This search looks for the share of Se replaced by S at which the volume per atom of Sb2Se3 (Pnma) equals 24.799 Å³ within 0.200 Å³. Each run is a SevenNet-0+D3(BJ) calculation in SevenNet 0.13.0. The workflow only runs at a fixed set of settings, so I can choose among 0, 16.7, 50, 75 and 100 % and no other values.

My first run is at 100 % and gives 22.741 Å³. Run one was made at the extreme setting and fell short of the target. With the remaining settings all on one side, 75 % came next. Its result was 23.665 Å³. Drawing a straight line through the last two points, I expect the target at about 44 %. The run at 50 %, the nearest setting, gives 24.824 Å³. The value is within the tolerance, which completes the search in three runs.